The strain normal to the plane of NaNb4O5F (P4/mmm) depends on the biaxial strain in the (001) plane. Using r2SCAN in VASP, we search for the setting that brings it to 0.61 %, within 0.10 %. Only the settings -2, -1, +1 and +2 % can be used in the calculations.

At +2 %, the calculation yields -1.05 %. It is known that a crystal that is stretched in a plane usually gets thinner across it. With the present value too low, the search therefore continues with +1 %, and the result is -0.54 %. The last two runs suggest, by a linear estimate, a setting of about -1.3 %. The closest one available is -1 %, and it yields 0.56 %. This agrees with the target of 0.61 % within the tolerance, which concludes the search after three runs.